The question is at which biaxial strain in the (001) plane the volume per atom of Si2Ge (I-4m2) reaches 20.62 Å³, within 0.02 Å³. It is answered by Tersoff calculations in LAMMPS 22 Jul 2025. Runs may be carried out at -1, -0.5, 0, +0.5 and +1 %, and at no other settings.

A first run at 0 % gives 20.85 Å³.

It is known that stretching a crystal usually gives it more volume. With the current value too high, the search was therefore moved to -0.5 %, which gave 20.73 Å³.

About -0.96 % is obtained as a linear estimate from the last two runs. -1 % is the nearest setting available, and 20.62 Å³ is found there.

The result lies close enough to the target, and no further runs are needed. In total, three runs were made.